The pressure at which the mean nearest-neighbour distance of ZrPtAs2Cl2 (P2/m) reaches 2.467 Å, within 0.001 Å, is determined from calculations with r2SCAN+D3(BJ) in VASP 6.6.1. Runs are possible at 0, 1.5, 3, 4.5 and 6 GPa only, and no other settings were considered.

Starting at 4.5 GPa, the calculation yields 2.464 Å. The last value was found to be too low. This points to the side of 3 GPa, because pressure usually brings the atoms closer together, and a value of 2.467 Å was obtained with that setting. The target value, 2.467 Å, is thus reached within the tolerance, and the search was stopped.